### Reaching a target band gap in ZnS (P6_3mc) by adjusting the biaxial strain in the (0001) plane

Which biaxial strain in the (0001) plane gives ZnS (P6_3mc) a band gap of 3.34 eV, within 0.01 eV? Calculations with HSE06@PBE, carried out in GPAW, settle this. The atomic positions and cell shapes had been optimised with r2SCAN in advance. Calculations are available only at -1.2, 0, +1.2 and +2.4 %.

Starting at +2.4 %, the calculation returns 3.03 eV.

The opening run, at an outermost setting, returned a value below the target. All remaining candidates lie on one side of it. The search continues with 0 %, which gives 3.34 eV. This meets the target of 3.34 eV within the tolerance. Two runs were needed in total.